Tuning TiTaVC3 (I4mm) to a wanted density by varying the biaxial strain in the (001) plane

At what biaxial strain in the (001) plane does TiTaVC3 (I4mm) reach a density of 8.64 g/cm³, to within 0.02 g/cm³? Calculations with PET-OMat-S in UPET can settle this. The settings available are -1.6, -0.8, 0, +0.8 and +1.6 %. No other values can be run.

The first run, at 0 %, gives 8.54 g/cm³.

The value so far is too low. Since stretching a crystal usually lowers its density, the next setting to try is −1.6 %, and that gives 8.76 g/cm³.

A linear estimate from the last two runs says about −0.73 %. So the next run is at −0.8 %, the nearest available, giving 8.65 g/cm³.

That meets the target within the tolerance, and the search ends here.

Below is a summary of every calculation mentioned above, listed in the order it was done.

<table>
<tr><th>strain (%)</th><th>density (g/cm³)</th></tr>
<tr><td>0</td><td>8.54</td></tr>
<tr><td>−1.6</td><td>8.76</td></tr>
<tr><td>−0.8</td><td>8.65</td></tr>
</table>